**Screening crystals that contain antimony for a specified transverse speed of sound**

The task is to find, among 11 crystals that contain antimony, a crystal with a transverse speed of sound of 2.50 km/s within 0.04 km/s. We use PET-OMat-S in UPET and treat the candidates one by one. Earlier calculations give the volume per atom of each candidate, as the following table lists.

```json
[
  {"candidate": "Al2SbAs", "structure": "Pca2_1", "volume per atom (Å³)": 26.641},
  {"candidate": "B6Sb5P", "structure": "P3m1", "volume per atom (Å³)": 17.238},
  {"candidate": "Y2Pt2BiSb", "structure": "R3m", "volume per atom (Å³)": 24.825},
  {"candidate": "In2SbAs", "structure": "Pmn2_1", "volume per atom (Å³)": 32.942},
  {"candidate": "Ga6Sb5P", "structure": "Pmm2", "volume per atom (Å³)": 28.320},
  {"candidate": "Fe3NiSb7As", "structure": "Pm", "volume per atom (Å³)": 20.087},
  {"candidate": "Ga3InSbAs3", "structure": "Pmm2", "volume per atom (Å³)": 26.676},
  {"candidate": "BaMg2PbSb", "structure": "Pmm2", "volume per atom (Å³)": 30.943},
  {"candidate": "ZnSiSbAs", "structure": "Pc", "volume per atom (Å³)": 25.116},
  {"candidate": "GaIn3Sb4", "structure": "R3m", "volume per atom (Å³)": 34.969},
  {"candidate": "Ti2AlSb", "structure": "Pmmm", "volume per atom (Å³)": 17.841}
]
```

The choice of the next candidate follows a trend seen in earlier results for crystals that contain antimony: a larger volume per atom mostly comes with a lower transverse speed of sound.

A first calculation, for In2SbAs, returns 2.02 km/s.

Too low a value calls for a smaller volume per atom. With 26.676 Å³, Ga3InSbAs3 fits, and its calculation yields 2.39 km/s.

The last two results, joined by a straight line, point to a volume per atom of about 24.813 Å³. Of the candidates left, Y2Pt2BiSb (24.825 Å³) comes closest, and its calculation returns 2.16 km/s.

The result for Y2Pt2BiSb moves away from the target, against the rule of thumb, so the volume per atom is not all that counts. We continue the search. Since the result falls short of the target, the next candidate has a smaller volume per atom. We take Fe3NiSb7As (20.087 Å³) and find 2.49 km/s.

The result meets the target of 2.50 km/s, so this crystal is the one sought.